**Biaxial strain in the (0001) plane needed for a target band gap in CaMg2Sb2 (P-3m1)**

The biaxial strain in the (0001) plane giving CaMg2Sb2 (P-3m1) a band gap of 0.53 eV (within 0.02 eV) is sought. Each run uses LDA in GPAW. Runs are available only at 0, +1, +2 and +3 %.

First run at 0 % gives 0.65 eV. Result of the first run is above the target. That run already sat at the limit of the range, so the search can only move one way. +2 % gives 0.44 eV.

Estimate by straight line: +1.1 %. Next run at +1 %: 0.54 eV. That meets the tolerance. No further runs needed.